The question for this entry: at which strain along [1-100] under uniaxial stress does the mean nearest-neighbour distance of SnS2 (CdI2 type) reach 2.54 Å, within 0.01 Å? We answer it with PBE+D3 calculations in VASP. Calculations can be done at -3.6, -2.4, -1.2 and 0 %, and at no other setting.

At 0 % the result is 2.59 Å. The current result is too high. It helps to recall that stretching a crystal usually moves its atoms apart. Following that, we moved to -2.4 %, with a result of 2.56 Å. The linear estimate from the two latest results is about -4.0 %. At -3.6 %, the nearest available setting, the result is 2.54 Å. This is within the tolerance, and the search is complete after three runs.